Target: a work function of 4.270 eV, within 0.060 eV, among 15 films with (0001) faces. Each candidate is calculated with PBE in Quantum ESPRESSO, one after the other. For each candidate, the mean nearest-neighbour distance is already known from earlier calculations:

| candidate | crystal structure | film | mean nearest-neighbour distance (Å) |
|---|---|---|---|
| Hf(0001) | hcp | 7.6 Å | 3.055 |
| TiNi3(0001) | P6_3/mmc | 6.2 Å | 2.502 |
| Pb(0001) | hcp | 14.6 Å | 3.464 |
| Li5Sn2(0001) | R-3m | 19.8 Å | 2.831 |
| Ti9In2Sn(0001) | – | 7 Å, In at the surface | 2.877 |
| In(0001) | P6_3/mmc | 13.8 Å | 3.363 |
| Cd(0001) | hcp | 15.9 Å | 3.032 |
| Rh2O3(0001) | R-3c | 4.7 Å | 1.955 |
| CoCuAg(0001) | – | 13 Å, Ag at the surface | 2.520 |
| Zr3N2(0001) | R-3c | 10.5 Å | 2.183 |
| In2Ag(0001) | – | 7 Å, In at the surface | 2.917 |
| LiAg2(0001) | P-3m1 | 6.9 Å | 2.732 |
| HfSn2(0001) | P6_222 | 5.1 Å | 2.908 |
| La3Y(0001) | P6_3/mmc | 12.0 Å | 3.567 |
| Ge4F(0001) | – | 13 Å, H-capped, F at the surface | 2.191 |

Among films with (0001) faces, a larger mean nearest-neighbour distance mostly goes with a smaller work function, according to earlier results. This guides the choice of candidates.

The first candidate is Zr3N2(0001), with a work function of 4.411 eV. The result lies above the target. Next is Ge4F(0001), whose mean nearest-neighbour distance of 2.191 Å is larger, and the calculation gives 7.051 eV. Against expectation, Ge4F(0001) moves the result away from the target. Since mean nearest-neighbour distance does not account for everything, the search proceeds. To lower the result, the search moves to a larger mean nearest-neighbour distance, choosing La3Y(0001) (3.567 Å). Its result is 3.208 eV. The linear estimate from the last two results is a mean nearest-neighbour distance of about 3.187 Å. The closest remaining candidate is Hf(0001), with 3.055 Å. It gives 4.277 eV. With this value inside the tolerance, the crystal is the one sought, and the workflow finishes after four runs.